**Selecting a crystal with a target band gap from crystals that contain oxygen**

To identify a crystal with a band gap of 4.63 eV (tolerance 0.20 eV) among 12 crystals that contain oxygen, PBE+D3(BJ) calculations were run in Quantum ESPRESSO for one candidate at a time.

The table below lists the mean atomic mass, known in advance for each candidate.

```
candidate          mean atomic mass (u)
Ga2CdSnO6 (P-3m1)                    47
Al2GePbO6 (P-3m1)                    43
SbBrO (P4/nmm)                       73
MgPbO2 (P4mm)                        66
AlHO2 (Cmc2_1)                       15
RbIO3 (R3m)                          52
AgNO2 (Imm2)                         38
AlGaO3 (R3m)                         29
As2Se2O (P4/nmm)                     65
AgSbO2 (P4mm)                        65
SnO (P4/nmm)                         67
CdGeI2O2 (Pmm2)                      78
```

The choice was guided by earlier results for crystals that contain oxygen, in which a higher mean atomic mass mostly went with a smaller band gap.

Starting with AgSbO2, we obtained 0.56 eV. As the last result was too low, the search moved to a lower mean atomic mass and took AlHO2 (15 u), giving 5.45 eV. A straight line through the last two results placed the target at a mean atomic mass of about 23 u. Of the remaining candidates, AlGaO3 came closest (29 u) and gave 1.97 eV. The search ended without a match. From the results obtained and the rule that guided the search, the mean atomic mass of the wanted crystal was expected to lie between 15 u and 29 u, but none of the untried candidates fell in that range. The closest result was that of AlHO2, at 5.45 eV.